Among 11 crystals that contain ruthenium, one with a volume per atom of 10.5 Å³ within 0.1 Å³ is sought. Candidates are calculated one after another using r2SCAN in VASP.

The candidates and their previously known mean atomic mass are as follows.

```
candidate   structure  mean atomic mass (u)
AlCuRu2       Heusler                  73.2
TaNbCo3Ru3       P4mm                  94.2
YRu2Si2        I4/mmm                  69.4
RuW            P4/nmm                 142.5
PtIrRuW          Pmm2                 168.1
TiRuO4        P-42_1m                  35.5
NbRuW2O8         Cmmm                  57.5
Sr2CaRuO6        I4/m                  41.2
BaSrRu2O6      P4/mmm                  52.3
CoPdPtRu         Pmmm                 115.4
Al3Cu4Ru3          Pm                  63.8
```

Among crystals that contain ruthenium, a higher mean atomic mass has in earlier results mostly gone together with a larger volume per atom, and the selection follows this relation.

Calculated first, Sr2CaRuO6 has a volume per atom of 13.6 Å³. Since the result is too high, TiRuO4 is chosen next for its lower mean atomic mass (35.5 u). Its calculation yields 10.5 Å³. With its result inside the tolerance, this crystal is the one sought, and no further candidates are examined.